The question here is at which shear strain between [001] and [010] the mean nearest-neighbour distance of YScIn2N4 (Cm) reaches 2.2898 Å, within 0.0010 Å. We answer it with r2SCAN calculations in VASP 6.6.1. Only a fixed set of settings is available for runs, namely 0, +1.5, +3 and +4.5 %.

The first result, at +3 %, is 2.2832 Å.

That falls short of the target. To see which way to go we need a second run, at +1.5 %, and it gives 2.2896 Å. The target of 2.2898 Å is met within the tolerance, and the search ends here.